Out of 10 crystals of space group Pmmm, which has a volume per atom of 22.8 Å³, within 0.5 Å³? I computed candidates one after another with r2SCAN in VASP.

Known mean atomic mass of each candidate:

```
candidate,mean atomic mass (u)
BaZrHfPbO6,71.02
Zr2SiGe,70.79
Nb3Al5,51.70
Zr3TiO8,37.46
Y3ScGa2N6,44.60
Mg3PtTe2Se2,85.14
MoTe3O12,41.92
AlInSe2,74.94
Ta3Al5,84.72
HfTi3C4,46.27
```

Going by past results for crystals of space group Pmmm, those with a higher mean atomic mass mostly show a larger volume per atom, and the candidate is chosen accordingly.

1. Starting with MoTe3O12: 13.3 Å³.
2. As the value fell short of the target, Ta3Al5, whose mean atomic mass is higher at 84.72 u, was calculated next and gave 16.1 Å³.
3. Fell short. Next, Mg3PtTe2Se2, whose mean atomic mass is higher at 85.14 u, gives 22.7 Å³.

So this one matches 22.8 Å³, and the search ends here.